At which biaxial strain in the (001) plane does Fe2Ni2Pd3Pt (Pmm2) reach a density of 11.23 g/cm³, within 0.01 g/cm³? Runs with SevenNet-l3i5 in SevenNet answer this. We can compute at -0.8, 0, +0.8 and +1.6 %, and at no setting in between.

Run 1: +1.6 %, result 11.17 g/cm³. Current result: too low. Because stretching a crystal usually lowers its density, 0 % is the setting to try next. The run gives 11.31 g/cm³.

The last two runs put the target at about +0.91 % on a straight line. The closest setting, +0.8 %, gives 11.23 g/cm³. Close enough to the target of 11.23 g/cm³. Search finished.